# Volume per atom of LiTaO3 (R-3c) as a function of strain along [1-100] under uniaxial stress

Question: at which strain along [1-100] under uniaxial stress does the volume per atom of LiTaO3 (R-3c) reach 10.854 Å³, within 0.007 Å³? We answer this with PW91 calculations in SIESTA 5.4.2. Runs can be done at -2.25, -1.5, -0.75 and 0 % and nowhere else. Any answer has to come from one of these settings.

Run 1 is at 0 % and gives 10.902 Å³. The last result is too high. The relevant physics is that stretching a crystal usually gives it more volume. -0.75 % lies on the side this suggests. Its result is 10.854 Å³. That is within the tolerance of the target. The search ends here.